Which of the 12 crystals of space group R-3 has a density of 19.261 g/cm³? A result within 0.600 g/cm³ is accepted, and the density is obtained for each candidate separately from EAM calculations in LAMMPS 22 Jul 2025. The mean atomic mass of each candidate is already known and is listed below.

```
candidate  mean atomic mass (u)
Ta3Ni4                   111.09
ZrTa6                    168.13
Ag6Au                    120.60
TaW6                     183.43
ZrTiTa12                 165.04
Al6Ag                     38.54
WMo6                     108.51
Al6Cu                     32.21
TiTa6                    161.94
W6Mo                     171.28
Ti3Ni4                    54.05
TaAl10Cu                  42.86
```

Among crystals of space group R-3, a higher mean atomic mass has mostly been found to go with a higher density. The choice of candidates is guided accordingly.

A first calculation is made for W6Mo, giving 17.932 g/cm³. Since the result falls short of the target, the next candidate should have a higher mean atomic mass. TaW6 is chosen (183.43 u), and 18.922 g/cm³ is obtained. The search is concluded here, as this crystal gives the required value.